Reaching a chosen pressure in Ta (bcc) by adjusting uniaxial strain along z

For Ta (bcc), we search for the uniaxial strain along z that yields a pressure of 1.2 GPa, allowing a deviation of 0.4 GPa. Each trial is a calculation with PBEsol in the unnamed plane-wave code. A run is possible at each of -3, -2.5, -2, -1.5, -1, -0.5, +0.5, +1, +1.5, +2, +2.5 and +3 %, and these are the only settings we can use.

We begin at +1 %, where the calculation yields -2.0 GPa. The result up to this point is too low. It is known that stretching a crystal lowers the pressure in it, so the setting has to be shifted accordingly, and with +0.5 % the calculation gives -1.0 GPa. A linear estimate from the last two runs places the target at roughly -0.60 %, so the next run is at the nearest available setting, -0.5 %. It gives 1.0 GPa. That is within the tolerance around the target of 1.2 GPa, which brings the search to an end.